We want to find the shear strain between [110] and [001] at which NiSi2 (fluorite) has a mean nearest-neighbour distance of 2.3318 Å, allowing 0.0010 Å either way. Each run is a calculation with MACE-MPA-0 in MACE 0.3.16. Runs are available at 0, +2.25, +4.5 and +6.75 % and at no other settings.

Starting at 0 %, the calculation returns 2.3586 Å. The value from the first run, made at the end of the range, is too high. The remaining settings all lie on one side, so +4.5 % comes next. It yields 2.3412 Å.

From a linear estimate through the last two runs we get about +6.9 %, so we run at the nearest available setting, +6.75 %. It gives 2.3321 Å. This is close enough: +6.75 % gives 2.3321 Å, so the target of 2.3318 Å is met after three runs.